This search looks for the biaxial strain in the (001) plane giving Sc3AlInN5 (Imm2) a density of 5.17 g/cm³, with a tolerance of 0.01 g/cm³. Each run is a PET-OMat-S calculation in UPET. For reference, the available settings are -1.5, -0.75, 0, +0.75 and +1.5 %, and no others.

A first calculation at 0 % comes out at 5.11 g/cm³. Because stretching a crystal usually lowers its density, and the current value is too low, -0.75 % is the setting to try next. It gives 5.17 g/cm³. This meets the target of 5.17 g/cm³ to within the tolerance, and the search ends.